### Effective hole mass of crystals of space group Amm2: search for a target value

Target: an effective hole mass of 1.32 mₑ, within 0.05 mₑ. Candidates: 11 crystals of space group Amm2. Method: LDA in VASP, one candidate per run.

Values of band gap for each candidate, from earlier calculations, are listed below.

| candidate | band gap (eV) |
|---|---|
| Ga3InAs2P2 | 0.531 |
| ZrTiPb2O6 | 2.122 |
| Na5LiS6 | 0.546 |
| CaHf2SnO6 | 3.234 |
| Sr3ZrHfTiO9 | 2.556 |
| Hf2SnPbO6 | 2.216 |
| Zn4TeSe2S | 0.562 |
| CsNa5S6 | 0.666 |
| VAlPb2O6 | 0.904 |
| VInPb2O6 | 2.075 |
| Sr2HfPbO6 | 1.056 |

Earlier results for crystals of space group Amm2 show that those with a larger band gap mostly have a larger effective hole mass. This guides the choice of candidates.

For Zn4TeSe2S, the first candidate, the calculated effective hole mass is 0.21 mₑ.

Since the value is below the target, CaHf2SnO6 is chosen next for its larger band gap of 3.234 eV. It yields 1.45 mₑ.

Since the value is above the target, Sr3ZrHfTiO9 is chosen next for its smaller band gap of 2.556 eV. It yields 1.34 mₑ.

The crystal therefore matches the target, and no further candidates are needed.